Picking a crystal by its band gap from crystals that contain selenium

The task is to find, among 10 crystals that contain selenium, a crystal whose band gap is 2.64 eV within 0.05 eV. I run PBEsol+D3(BJ) in VASP 6.6.1 for one candidate after another.

The following table gives the known mean atomic mass of every candidate.

| candidate | mean atomic mass (u) |
|---|---|
| InSe (P6_3/mmc) | 96.90 |
| SnSe (I4/mmm) | 98.84 |
| ZnSe (zinc blende) | 72.18 |
| Ga3Se (P4mm) | 72.03 |
| In3Se (Cu3Au type) | 105.86 |
| MgSe (zinc blende) | 51.64 |
| InSe (C2/m) | 96.90 |
| SnSe (rock salt) | 98.84 |
| In3Se (P4mm) | 105.86 |
| PtSe2 (CdI2 type) | 117.67 |

Among crystals that contain selenium, earlier results show that a higher mean atomic mass mostly comes with a smaller band gap. So I use the mean atomic mass to decide which candidate to try.

I start with SnSe (I4/mmm). The calculation gives 0.00 eV. I need a higher value, so I go to a crystal with a lower mean atomic mass. For Ga3Se, with 72.03 u, I get 0.00 eV. The result is below the target. I therefore choose MgSe, with a lower mean atomic mass of 51.64 u, and get 2.66 eV. So this crystal is the one I wanted, and I stop here.